What we set out to find was the biaxial strain in the (001) plane that brought the band gap of ZrHf2TiO8 (P-4m2) to 2.16 eV within 0.01 eV, using revPBE calculations in Quantum ESPRESSO 7.5. We did not relax the structures in these runs. That had been done beforehand with LDA. Only the settings 0, +0.8, +1.6 and +2.4 % are admissible for the calculations.

We opened with a run at 0 %. It returned 2.28 eV. That first run, at the outermost setting, gave a value that was too high. Nothing lay past it, so we went the other way to +1.6 %, and the result was 2.17 eV. That landed within the tolerance, which ended the search.